## Finding the biaxial strain in the (0001) plane that gives WS2 (P6_3/mmc) a chosen volume per atom

At which biaxial strain in the (0001) plane does the volume per atom of WS2 (P6_3/mmc) reach 17.66 Å³ within 0.09 Å³? Determined by calculations with PBE+D3(BJ) in the unnamed code. Of all settings, only -1.5, 0, +1.5 and +3 % can be used for runs.

At 0 % the value is 17.43 Å³. Current value: too low. Because stretching a crystal usually gives it more volume, the search moves to +3 % and obtains 18.32 Å³. The runs at 0 % and +3 % bracket the target. Next, +1.5 % between them, giving 17.88 Å³. No setting meets the target of 17.66 Å³. The neighbouring settings 0 % and +1.5 % bracket it, but neither is within tolerance. Closest is +1.5 % with 17.88 Å³. A linear interpolation reaches the target at about +0.8 %.